This section searches 10 crystals of three elements for one with a minimum direct gap of 3.12 eV, within 0.09 eV, calculating one candidate at a time with LDA in CP2K. Geometries come from an earlier relaxation with rev-vdW-DF2.

The mean atomic mass, already known, is listed for each candidate below.

| candidate | structure | mean atomic mass (u) |
|---|---|---|
| GeSnO2 | P4/nmm | 55.83 |
| AlBN2 | Amm2 | 16.45 |
| GeSnO2 | Cm | 55.83 |
| AlBN2 | Pmmn | 16.45 |
| InB2N3 | Cmcm | 29.74 |
| MgZnO2 | R-3m | 30.42 |
| AlBN2 | Pmm2 | 16.45 |
| ScBN2 | P3m1 | 20.95 |
| MgGeO2 | C2/m | 32.23 |
| Zn3GeO4 | R3m | 41.60 |

For crystals of three elements, earlier results point to a trend: a higher mean atomic mass mostly comes with a smaller minimum direct gap. The choice of candidates follows it.

1. For Zn3GeO4, the first candidate, the result is 0.72 eV.
2. For AlBN2 (Amm2), chosen for its lower mean atomic mass of 16.45 u after a result that was too low, the calculation gives 3.06 eV.

With this crystal found, the search is complete after two runs.